Worked exercise: using r2SCAN in VASP, determine the strain along [11-20] under uniaxial stress for which the volume per atom of Si6GeC5 (P31m) equals 12.026 Å³ to within 0.030 Å³. Only the settings -3, -1.5, 0, +1.5 and +3 % can be computed. Intermediate values are not available.

The opening run is made at 0 %, and it returns 11.755 Å³. As the current value is too low and stretching a crystal usually gives it more volume, the search moves to +3 %. This gives 12.014 Å³. This meets the target of 12.026 Å³ within the tolerance, and the search ends after two runs.